Using the unnamed code with LDA, runs at several values of the strain along [001] under uniaxial stress are made until the volume per atom of YSc2Ga2N5 (Imm2) is within 0.009 Å³ of 11.004 Å³. Runs are available only at the following settings: -1.6, -0.8, 0, +0.8 and +1.6 %.

A first run at −0.8 % yields 10.930 Å³.

So far the result is too low. It is known that stretching a crystal usually gives it more volume, which points the search toward 0 %. That run gives 10.976 Å³.

A linear estimate based on the last two runs suggests +0.49 %. Since +0.8 % is the nearest setting available, that is where the next run goes. It gives 11.023 Å³.

Between 0 % and +0.8 % there is no available setting, and neither of them comes within the tolerance of the target. The target, 11.004 Å³, still lies between their two results. The closer of the pair is +0.8 %, at 11.023 Å³, and a straight-line estimate places the target at about +0.48 %.